To find where the maximum zone-centre phonon frequency without LO shift of AlN (rock salt) equals 424.92 cm⁻¹ within 4.00 cm⁻¹, we vary the biaxial strain in the (111) plane and calculate each setting with PET-MAD-S 1.6 in UPET. We compute this quantity only at -1.6, -0.8, 0, +0.8 and +1.6 %.

At 0 %, the calculation yields 446.67 cm⁻¹. This is too high, and a single run does not show which way to go, so we add a second run at +0.8 %, which gives 426.93 cm⁻¹. This result lies within the tolerance, and the search ends.